**Searching crystals that contain arsenic for a wanted band gap**

In this exercise, the band gap of 12 crystals that contain arsenic is calculated one at a time with GLLB-SC in GPAW until one comes within 0.08 eV of 2.43 eV. The crystal structures were relaxed beforehand with PBEsol, a different method from the one used for these values.

The mean atomic mass of each candidate is already known and is listed below:

| candidate | structure | mean atomic mass (u) |
|---|---|---|
| AlInSbAs | R3m | 84.6 |
| In2AsP | P3m1 | 83.9 |
| Al2InAsP2 | Imm2 | 50.9 |
| Ga3SbAs2 | C2 | 80.1 |
| AlInAs2 | P3m1 | 72.9 |
| BaCd2As2 | P-3m1 | 102.4 |
| Mg3As2 | Pn-3m | 44.6 |
| AsP2N5 | Cm | 25.9 |
| Al2GaAs3 | Imm2 | 58.1 |
| Al2GaAsP2 | Imm2 | 43.4 |
| B8Sb4AsP3 | I-4m2 | 46.3 |
| Al6Sb3As2P | Cm | 59.0 |

Earlier results for crystals that contain arsenic show that those with a higher mean atomic mass mostly have a smaller band gap, and this guides the choice.

First, B8Sb4AsP3 is calculated, giving 0.96 eV.

That is too low, so the next candidate should have a lower mean atomic mass: AsP2N5, with 25.9 u. It gives 4.26 eV.

Next, a linear estimate from the last two results gives a mean atomic mass of about 37.2 u, so Al2GaAsP2 (43.4 u) is calculated. It gives 2.47 eV.

Since the result lies within the tolerance, the search is over and this crystal is the one sought.